This workflow searches for the biaxial strain in the (10-10) plane that brings the density of Co3RuSi4 (R3) to 6.955 g/cm³ (tolerance 0.020 g/cm³). Each run is a PBEsol calculation in VASP 6.6.1. Calculations can be carried out only at 0, +1.5, +3 and +4.5 %, so any answer is restricted to these settings.

At 0 %, the initial run yields 7.210 g/cm³.

Because stretching a crystal usually lowers its density and the current value is too high, the workflow selects +1.5 % as the next setting. It returns 7.082 g/cm³.

A linear estimate from the last two results puts the target at roughly +3.0 %, so the next run is at +3 %. It gives 6.953 g/cm³.

The result is close enough to 6.955 g/cm³, and the search stops here after three runs.